**Finding the biaxial strain in the (001) plane that gives HfTiB2 (Pmc2_1) a chosen density**

The aim here is to find the biaxial strain in the (001) plane at which HfTiB2 (Pmc2_1) has a density of 8.869 g/cm³, within 0.030 g/cm³. The density was calculated with PBE in CP2K. Only the settings -4.5, -3, -1.5 and 0 % are accessible in these calculations.

At 0 %, the first calculation yields 8.685 g/cm³. Our value is too low. We know that stretching a crystal usually lowers its density, so the next setting to try is -3 %, and it yields 9.086 g/cm³.

A straight line through the last two runs reaches the target at about -1.4 %. The nearest available setting is -1.5 %, which gives 8.883 g/cm³. This value is close enough to the target of 8.869 g/cm³, and no further runs are needed.